Which of these 8 crystals that contain calcium reaches a formation energy of −0.9454 eV/atom? A miss of up to 0.0800 eV/atom is allowed. We compute the formation energy of one candidate after another, using N12 in VASP.

Below is the volume per atom for each candidate. These values come from earlier calculations.

| candidate | volume per atom (Å³) |
|---|---|
| Ca3V2O8 (C2/m) | 12.850 |
| CaMgInAgSe4 (I-4) | 28.660 |
| CaPdTe (I4_1md) | 24.334 |
| Ca3NbVO8 (Cm) | 13.717 |
| Ca2InAgSe4 (I-42m) | 30.963 |
| CaS2 (Immm) | 22.602 |
| Ca2LiRuO6 (I4/m) | 10.852 |
| Ca3Nb2O8 (C2/m) | 14.325 |

For crystals that contain calcium, earlier results link volume per atom and formation energy. Where the volume per atom is larger, the formation energy is mostly higher too. That steers the search. The first candidate is Ca3NbVO8. Its formation energy comes out at −2.7893 eV/atom. The value falls short. We choose CaMgInAgSe4 next, since its volume per atom, 28.660 Å³, is larger. It gives −0.8191 eV/atom. A smaller volume per atom should bring the value down. So we try CaPdTe, at 24.334 Å³. The result is −0.9130 eV/atom. This crystal meets the target of −0.9454 eV/atom. The search is complete.